## Setting the density of Ga4CuRu (Pmmm) by biaxial strain in the (001) plane

This search finds the biaxial strain in the (001) plane that gives Ga4CuRu (Pmmm) a density of 8.26 g/cm³, within 0.02 g/cm³. Each run is an LDA calculation in GPAW 26.7.0. No setting other than -0.75, 0, +0.75 and +1.5 % can be run.

Run one, at +0.75 %: 8.15 g/cm³. The current value is too low, and stretching a crystal usually lowers its density. This points to 0 % as the next setting. It gives 8.23 g/cm³. That moved toward the target but fell short, so the search continues to -0.75 %, which gives 8.31 g/cm³. The settings -0.75 % and 0 % are neighbours, and the target of 8.26 g/cm³ falls between their results. Neither is within tolerance. The best available is 0 %, with 8.23 g/cm³. Interpolation between the two suggests about -0.28 %.

The runs, in the order performed, are as follows.

| strain (%) | density (g/cm³) |
|---|---|
| 0.75 | 8.15 |
| 0 | 8.23 |
| -0.75 | 8.31 |